# Finding the share of Al replaced by Ga that gives LiAlO2 (R-3m) a chosen lattice parameter c

The task is to find the share of Al replaced by Ga at which LiAlO2 (R-3m) has a lattice parameter c of 14.40 Å, to within 0.02 Å. The calculations use PBEsol in VASP 6.6.1. Only the following settings are available for runs: 0, 33.3, 66.7 and 100 %.

We begin at 0 % and obtain 14.20 Å. An initial calculation at the limit of the range gave a value below the target. Only settings in one direction are therefore left, and 33.3 % follows with 14.29 Å. A straight line through the last two runs reaches the target at about 74 %. The nearest available setting is 66.7 %, which gives 14.37 Å. Still short of the target, we go on in the same direction to 100 %, which yields 14.45 Å. We are left with two neighbouring settings, 66.7 % and 100 %, whose results bracket the target of 14.40 Å without either falling within the tolerance. The closer result belongs to 66.7 %: 14.37 Å. A straight line through both results meets the target at about 79 %.